At what biaxial strain in the (001) plane does La2ScInO6 (P2_1/c) reach a mean nearest-neighbour distance of 2.140 Å, within 0.002 Å? Calculations with PBEsol in the unnamed plane-wave code can answer that, as follows. Of all the settings one might want, only -2.4, -1.2, 0, +1.2 and +2.4 % can actually be computed.

I started at 0 %, which gives 2.154 Å. Here it helps to recall that stretching a crystal usually moves its atoms apart. The value is currently too high, so the next run uses -2.4 % and gives 2.130 Å. Fitting a straight line to the last two runs gives roughly -1.4 %. Taking the nearest available setting, -1.2 %, the result is 2.141 Å. That is within tolerance of the target, so the search stops here.